# Matching a required formation energy within crystals that contain selenium

To find a formation energy of −1.1145 eV/atom within 0.0400 eV/atom among 13 crystals that contain selenium, the candidates are calculated one by one with PBEsol in GPAW.

The mean atomic mass of each candidate is already known and is listed below.

\begin{tabular}{lrr}
\hline
candidate & structure & mean atomic mass (u) \\
\hline
Li3TlTe2Se & P4/mmm & 79.91 \\
Ba3Fe2SeO5 & P4/mmm & 62.06 \\
MnCu2SnSe4 & I-42m & 77.08 \\
WSnSe4 & Imma & 103.07 \\
MgZn2Se3 & Imm2 & 65.33 \\
NbTl3Se2S2 & Fmm2 & 116.01 \\
Pd2TeSe3 & P2\_1 & 96.23 \\
NbPSe & Immm & 67.62 \\
Cu6Te5Se & Cm & 91.52 \\
Fe2TeSeS2 & Pm & 63.73 \\
ZnSnSe2 & R-3m & 85.51 \\
In2AgBiSe2 & I-4m2 & 117.41 \\
AlTlSeS & R3m & 85.60 \\
\hline
\end{tabular}

For crystals that contain selenium, earlier results indicate that the mean atomic mass and the formation energy mostly rise together: a higher mean atomic mass tends to accompany a higher formation energy. The choice of candidates follows this.

1. Starting with Ba3Fe2SeO5, the formation energy is found to be −1.9772 eV/atom.
2. The result lies below the target. The search therefore moves to WSnSe4, whose mean atomic mass is higher at 103.07 u, and obtains −0.3032 eV/atom.
3. A straight line through the previous two results reaches the target at a mean atomic mass of about 83.19 u. Calculating ZnSnSe2, the closest remaining candidate at 85.51 u, gives −0.4007 eV/atom.
4. Too high a value calls for a lower mean atomic mass, so Fe2TeSeS2 (63.73 u) follows. It gives −0.4773 eV/atom.

Taken together with the rule that guided the search, the results so far place the mean atomic mass of the wanted crystal between 62.06 u and 63.73 u. None of the untried candidates has a mean atomic mass in that interval, so the search ends here after four runs. The closest result was that of Fe2TeSeS2, at −0.4773 eV/atom.